Which of the 15 crystals that contain phosphorus reaches a minimum direct gap of 1.923 eV, within 0.060 eV? The candidates are calculated in turn with optB88-vdW, using VASP 6.6.1. All structures were first relaxed with PBEsol, and the calculations were then performed on them. The candidates and their known mean atomic mass are as follows.

```
candidate          mean atomic mass (u)
NaInPI (R3m)                         74
AlInP2 (R3m)                         51
MgGePN (P3m1)                        35
Al2Ga4AsP5 (Pmm2)                    47
Al5In3P8 (Cm)                        45
Al2AsP (P3m1)                        40
TaNbP2O8 (Pm)                        39
Al5InP6 (Pmm2)                       36
B4PN3 (Cm)                           15
BaPIO2 (Cmcm)                        65
Al2SbP (P3m1)                        52
B2PN (R3m)                           17
AlGa3As2P2 (P3m1)                    56
Ga5As3P2 (R3m)                       64
KInPI (R3m)                          78
```

Since earlier results for crystals that contain phosphorus show that a higher mean atomic mass mostly comes with a smaller minimum direct gap, the candidates are chosen with this in mind. Starting with AlInP2, the minimum direct gap is found to be 1.570 eV. This is too low, so a crystal with a lower mean atomic mass is chosen next: TaNbP2O8, with a mean atomic mass of 39 u. It gives 1.909 eV. Since this is within the tolerance, this crystal is the one that was looked for.